Question: at which biaxial strain in the (10-10) plane does the in-plane stress of ScInN2 (R-3m) reach 3.84 GPa, within 0.70 GPa? Calculations with PBE in Quantum ESPRESSO 7.5 are used to answer it. Runs are possible only at the following settings: -2, -1, +1 and +2 %.

A first calculation at −1 % gives −3.93 GPa.
With the result too low, the search turns to the side indicated by physics: more stretching needs more tensile stress. Accordingly, +1 % is run next and returns 3.50 GPa.
This meets the target of 3.84 GPa: at +1 % the value is 3.50 GPa. The search took two runs.